The search covers 13 films with (100) faces, looking for a work function of 4.23 eV with a tolerance of 0.05 eV. Each candidate is calculated separately with PBE in GPAW 26.7.0.

The table below lists the mean nearest-neighbour distance of every candidate, taken from earlier calculations.

| candidate | crystal structure | film | mean nearest-neighbour distance (Å) |
|---|---|---|---|
| FeCo(100) | C2/m | 8.5 Å | 2.399 |
| Si3C(100) | Fmm2 | 5.1 Å | 1.888 |
| ScCu3(100) | I4/mmm | 5.9 Å | 2.644 |
| ZrTiMo2Si4(100) | – | 8 Å, Zr at the surface | 2.469 |
| Ti2AlAs(100) | Imm2 | 3.4 Å | 2.581 |
| BaZn2Al2(100) | – | 9 Å, Zn at the surface | 2.819 |
| Hf4InAg(100) | C2/m | 11.6 Å | 2.992 |
| VW(100) | Cmmm | 10.8 Å | 2.590 |
| MnGaNi2(100) | I4/mmm | 5.7 Å | 2.480 |
| TiTaO4(100) | I-4m2 | 5.9 Å | 1.918 |
| Sr2LaTaAs4(100) | C2/m | 21.4 Å | 2.815 |
| Nb2GeSe(100) | Imm2 | 5.2 Å | 2.571 |
| CoPtSiGe(100) | P2_1 | 14.4 Å | 2.378 |

For films with (100) faces, earlier results link a larger mean nearest-neighbour distance with a smaller work function in most cases, which indicates where to look next.

For CoPtSiGe(100), the first candidate, the result is 4.66 eV.

This is too high, so a crystal with a larger mean nearest-neighbour distance is next: Ti2AlAs(100), with 2.581 Å. It gives 4.00 eV.

A linear estimate from the last two results places the target near a mean nearest-neighbour distance of 2.510 Å. The closest remaining candidate is MnGaNi2(100) (2.480 Å), which yields 4.39 eV.

Following a straight line through the two latest results, the target lies at a mean nearest-neighbour distance near 2.521 Å, so Nb2GeSe(100) (2.571 Å), the nearest remaining candidate, is tried and gives 4.23 eV.

This crystal is the one sought, which ends the search after four runs.